Which of the 9 crystals of space group Fm-3m has an elastic constant C11 of 91 GPa, within 10 GPa? We calculate the elastic constant C11 of one candidate after another with PBEsol in VASP. We begin from the volumes per atom obtained in earlier calculations, shown for each candidate in the table that follows.

| candidate | volume per atom (Å³) |
|---|---|
| Ca2RuH6 | 10.041 |
| Ir7Sb | 14.706 |
| Rb2TiCl6 | 26.834 |
| Sr2MgSO6 | 10.596 |
| Cs2CdPbBr6 | 36.525 |
| BaSrHf2O6 | 14.050 |
| Rb2NaInF6 | 16.351 |
| NaLaTa2O6 | 12.722 |
| YCd3 | 21.941 |

Within crystals of space group Fm-3m, those with a larger volume per atom have in earlier results mostly shown a lower elastic constant C11, so the volume per atom serves as a guide when choosing among the candidates.

The search starts with BaSrHf2O6, for which the result is 362 GPa. The value is too high. A larger volume per atom should help, so we take Rb2TiCl6, whose volume per atom is 26.834 Å³, and obtain 21 GPa. Drawing a straight line through the last two results, we expect the target near a volume per atom of 24.210 Å³. The closest remaining candidate is YCd3 (21.941 Å³), which yields 87 GPa. The search is thus finished after three runs, since this crystal is the one we set out to find.